# Pressure required for a target lattice parameter a in Si3Ge (R3m)

The pressure at which the lattice parameter a of Si3Ge (R3m) reaches 3.8300 Å, within 0.0030 Å, is sought by calculations with LDA in CP2K 2026.2. Runs are restricted to 0, 1, 2, 3 and 4 GPa.

The search is started at 0 GPa, where 3.8438 Å is obtained.

Because pressure usually shortens the lattice parameters, and the value so far is too high, the search was moved to 1 GPa. A value of 3.8301 Å was found. This lies within the tolerance of the target, and the search is stopped here.